### Search across crystals of two elements for a given mean nearest-neighbour distance

Target: a mean nearest-neighbour distance of 3.093 Å, within 0.040 Å, among 12 crystals of two elements. Candidates are calculated sequentially with PET-MAD-S 1.6 in UPET.

The mean atomic mass of each candidate is already known and is listed below.

```
candidate	mean atomic mass (u)
MgS (zinc blende)	28.2
AgSb (WC type)	114.8
MoSi2 (I4/mmm)	50.7
WO2 (P2_1/c)	71.9
NbTe (NiAs type)	110.3
Ge2C3 (R3m)	36.3
Au3Pb (Pmmn)	199.5
Ge3C (Cm)	57.5
BiSe (rock salt)	144.0
Ge5C (P-62m)	62.5
In6Se7 (P2_1/m)	95.5
TaAg2 (P6_422)	132.2
```

The search draws on a trend seen in earlier results for crystals of two elements, where a higher mean atomic mass mostly comes with a larger mean nearest-neighbour distance. For the first candidate, AgSb, the result is 2.981 Å. The last result is short of the target, so the search moves to TaAg2, which has a higher mean atomic mass (132.2 u). It returns 2.803 Å. This goes against expectation: TaAg2 brings the value further from the target, so factors other than the mean atomic mass play a part. The search proceeds. Since the value is too low, BiSe is tried next because of its higher mean atomic mass of 144.0 u. Its result is 3.067 Å. With this result inside the tolerance, the crystal sought has been found.